At which biaxial strain in the (001) plane does the mean nearest-neighbour distance of Al2GaP3 (Cc) come to 2.3608 Å, within 0.0010 Å? Calculations with r2SCAN+D3(BJ) in GPAW answer this. The accessible settings are limited to -1.5, 0, +1.5 and +3 %.

The search starts at −1.5 %, which gives 2.3395 Å. The current value is too low. Since stretching a crystal usually moves its atoms apart, the next run uses +1.5 %. It gives 2.3653 Å. Results at −1.5 % and +1.5 % bracket the target. The next run is at 0 %, which lies between them, and gives 2.3613 Å. The target of 2.3608 Å is met within tolerance, and the search stops here. By interpolation between the runs, exactly 2.3608 Å corresponds to about −0.03 %.